This search looked for a crystal among 9 crystals that contain tin whose band gap was 3.357 eV to within 0.100 eV. Each candidate was calculated separately with PBE in VASP 6.6.1. The geometries had been relaxed with a different method, PBEsol, prior to these calculations.

Values of mean atomic mass, available in advance for all candidates, are listed here.

<table>
<tr><th>candidate</th><th>structure</th><th>mean atomic mass (u)</th></tr>
<tr><td>GaSn2Pb2</td><td>P2/c</td><td>144.31</td></tr>
<tr><td>BaGe2SnO7</td><td>Imma</td><td>46.66</td></tr>
<tr><td>SnTeSe</td><td>P3m1</td><td>108.43</td></tr>
<tr><td>Sr2HfSnO6</td><td>P4/m</td><td>56.84</td></tr>
<tr><td>SiSn2Pb</td><td>R3m</td><td>118.18</td></tr>
<tr><td>SnC</td><td>P3m1</td><td>65.36</td></tr>
<tr><td>Si3SnO8</td><td>Cmmm</td><td>27.58</td></tr>
<tr><td>CdAg5Sn2</td><td>Pmm2</td><td>111.15</td></tr>
<tr><td>Ba2TiSnO6</td><td>P4/mmm</td><td>53.72</td></tr>
</table>

Earlier results for crystals that contain tin showed that those with a higher mean atomic mass mostly had a smaller band gap. This guided the choice of candidates.

The first candidate was SiSn2Pb, with a band gap of 0.000 eV.

The value was too low. The search moved to a lower mean atomic mass with Si3SnO8 (27.58 u), which gave 3.354 eV.

This crystal was accepted as the one sought, which ended the search.